At what biaxial strain in the (001) plane does the mean nearest-neighbour distance of CuGe2N3 (Cmc2_1) reach 1.8969 Å within 0.0009 Å? Runs with PBE in GPAW settle this. Calculations are available only at -2.4, -1.6, -0.8 and 0 %, so the answer must be chosen from these settings.

At -0.8 %, the starting point, the result is 1.8909 Å.

Because stretching a crystal usually moves its atoms apart, a value that is too low calls for a move to 0 %. That setting gives 1.8966 Å. This meets the target of 1.8969 Å within the tolerance, and no further runs are needed.